8 crystals that contain lanthanum are candidates. Target formation energy: -3.383 eV/atom, within 0.100 eV/atom. Each is calculated in turn with r2SCAN in VASP.

Earlier calculations give the mean nearest-neighbour distance of each candidate:

| candidate | structure | mean nearest-neighbour distance (Å) |
|---|---|---|
| CaLaPO | R-3m | 2.4889 |
| BaLa2FeO6 | R-3 | 2.0824 |
| La4As3N | Pm-3m | 3.0128 |
| LaScAl2O6 | P4/mmm | 1.9838 |
| LaAl3 | P6_3/mmc | 2.8615 |
| AcLa3 | Cu3Au type | 3.8141 |
| LaAsTe | Pnma | 3.0080 |
| LaTaSe4 | Cmc2_1 | 2.5888 |

For crystals that contain lanthanum, earlier results link a larger mean nearest-neighbour distance mostly to a higher formation energy, which guides the next choice.

Run 1 is LaTaSe4, with formation energy at -1.315 eV/atom.

The result is too high, so LaScAl2O6 follows, its mean nearest-neighbour distance smaller at 1.9838 Å. Result -3.439 eV/atom.

This crystal lies within tolerance of the target, and the search is complete.